Screening crystals of space group I-4m2 by maximum zone-centre phonon frequency without LO shift

We search 13 crystals of space group I-4m2 for one with a maximum zone-centre phonon frequency without LO shift of 335.74 cm⁻¹, within 10.00 cm⁻¹. Each candidate is calculated in turn with PET-MAD-S 1.6+D3(BJ) in UPET.

The table below lists the bulk modulus of each candidate, taken from earlier calculations.

\begin{tabular}{lr}
\hline
candidate & bulk modulus (GPa) \\
\hline
Y2ScInN4 & 178 \\
In3As2P & 60 \\
Lu2ScInN4 & 182 \\
Al2InAs3 & 66 \\
Mg3Te2S & 43 \\
Zn3Te2S & 57 \\
Ga3In2SbAs4 & 59 \\
Zn7Se2S5 & 73 \\
MgScS2I & 54 \\
Ga3In2Sb5 & 47 \\
Cd3Hg2SeS4 & 58 \\
Zn3Te2Se & 53 \\
Ga3In2N5 & 170 \\
\hline
\end{tabular}

Earlier work on crystals of space group I-4m2 shows that their maximum zone-centre phonon frequencies without LO shift mostly grow with their bulk moduli, so the bulk modulus of a candidate is a fair guide to its maximum zone-centre phonon frequency without LO shift.

The search begins with Ga3In2Sb5. Its calculated maximum zone-centre phonon frequency without LO shift is 220.39 cm⁻¹.

This is too low, so we go to a crystal with a higher bulk modulus: Zn7Se2S5, whose bulk modulus is 73 GPa. It gives 340.47 cm⁻¹.

This is the crystal we were after, which ends the search after two runs.